## Tuning the lattice parameter c of AlB2SbP2 (P3m1) through the pressure

At which pressure does the lattice parameter c of AlB2SbP2 (P3m1) reach 8.9098 Å, within 0.0090 Å? We answer this with PET-OMat-S+D3(BJ) calculations in UPET 0.3.1. We can run calculations at 0, 2.5, 5 and 10 GPa, and at no other settings.

At 5 GPa, the starting point, the result is 8.8595 Å.

It is well established that pressure usually shortens the lattice parameters. With the current value too low, the sensible next choice is 2.5 GPa, and it yields 8.9044 Å. Since this lies within the tolerance, no further runs are needed.